# Selection of a crystal by minimum direct gap from crystals that contain gallium

Which of 10 crystals that contain gallium had a minimum direct gap of 5.355 eV, to within 0.200 eV, was determined by calculating one candidate at a time with B3LYP in VASP. Before these calculations, all structures had been relaxed using PBEsol. The candidates and their known values of mean atomic mass were as follows.

| candidate | structure | mean atomic mass (u) |
|---|---|---|
| AlGaIn2As4 | R3m | 78 |
| Y3GaN4 | P-4m2 | 49 |
| AlGaIn2Sb4 | R3m | 102 |
| InGaZnO4 | R3m | 45 |
| Ga2O3 | R-3c | 37 |
| AlGa2As3 | Imm2 | 65 |
| Ga2AsP | P-4m2 | 61 |
| GaAlAs2 | P-4m2 | 62 |
| GaAl3N4 | Cm | 26 |
| GaIn3P4 | Amm2 | 67 |

Earlier results for crystals that contain gallium had shown that those with a higher mean atomic mass mostly had a smaller minimum direct gap. This guided the choice of candidates.

GaAlAs2 was calculated first and gave 2.325 eV.

This was too low, so a crystal with a lower mean atomic mass came next: GaAl3N4, with 26 u. It gave 5.385 eV.

This was the crystal that had been looked for, and the search ended.